Which of 13 selenium-doped crystals attains a change in volume per atom of 1.774 %, within a tolerance of 0.200 %? Candidates are calculated in turn, at the PBE level in Quantum ESPRESSO.

The table below lists the distance to the site's neighbours of each candidate, taken from calculations carried out previously.

| candidate | crystal structure | defect | mean distance to neighbours (Å) |
|---|---|---|---|
| Al5GaAs3P3 | Cm | Se-doped, cell of 24 atoms | 2.570 |
| Ga4AsP3 | P3m1 | Se-doped, cell of 32 atoms | 2.568 |
| WC | WC type | Se-doped, −3% biaxial strain in the (0001) plane, cell of 36 atoms | 2.329 |
| InN | wurtzite | Se-doped, cell of 36 atoms | 2.605 |
| Si2GeN4 | I-42d | Se-doped, cell of 28 atoms | 2.307 |
| Nb3S4 | P6_3/m | Se-doped, cell of 28 atoms | 2.672 |
| In6AsP5 | P3m1 | Se-doped, cell of 36 atoms | 2.771 |
| ZrTiN | Cmmm | Se-doped, cell of 24 atoms | 2.442 |
| GaInN2 | R3m | Se-doped, cell of 28 atoms | 2.497 |
| AsH4F | P6_3mc | Se-doped, cell of 36 atoms | 1.495 |
| InAlN2 | P3m1 | Se-doped, cell of 36 atoms | 2.581 |
| K2PdCl6 | Fm-3m | Se-doped, cell of 36 atoms | 2.501 |
| YSc2In2N5 | Cm | Se-doped, cell of 30 atoms | 2.600 |

Earlier results for selenium-doped crystals show that those with a larger distance to the site's neighbours mostly have a smaller change in volume per atom, and this guides the choice of candidate.

For Se-doped YSc2In2N5, the first crystal calculated, the change in volume per atom is 4.913 %.

The value lies above the target, and Se-doped In6AsP5, whose distance to the site's neighbours of 2.771 Å is larger, is tried next. The result is 1.673 %.

This is the crystal that was sought, and the search ends after two runs.